To find a crystal with a change in volume per atom of -0.90 %, within 0.04 %, among 10 oxygen-doped crystals, the candidates are calculated successively with r2SCAN+D3(BJ)-ATM in the unnamed plane-wave code.

For each candidate, the distance to the site's neighbours has been determined in earlier calculations. These values are collected below.

```
candidate  crystal structure                     defect  mean distance to neighbours (Å)
ZrN                rock salt  O-doped, cell of 54 atoms                            2.373
Sc3GaN4                 R-3m  O-doped, cell of 32 atoms                            2.249
TaW2Mo2N5               P3m1  O-doped, cell of 40 atoms                            2.327
Hf4InN3             P6_3/mmc  O-doped, cell of 48 atoms                            2.295
CaPdBN                P4/nmm  O-doped, cell of 32 atoms                            1.376
Ti5C2N3                 C2/m  O-doped, cell of 30 atoms                            2.197
YAl3In2N6               P3m1  O-doped, cell of 48 atoms                            2.269
Zr3CN                    R3c  O-doped, cell of 30 atoms                            2.313
InSbS                   C2/m  O-doped, cell of 36 atoms                            2.133
Ba2MgP2                 Ibam  O-doped, cell of 30 atoms                            2.035
```

Among oxygen-doped crystals, a larger distance to the site's neighbours has in earlier results mostly gone together with a larger change in volume per atom. The search draws on this tendency. For O-doped YAl3In2N6, the first candidate, the calculation yields -0.38 %. Since the value exceeds the target, the next candidate should have a smaller distance to the site's neighbours. The choice falls on O-doped InSbS (2.133 Å), which gives -0.91 %. Accordingly, this is the crystal that was looked for, and no further candidates need be examined.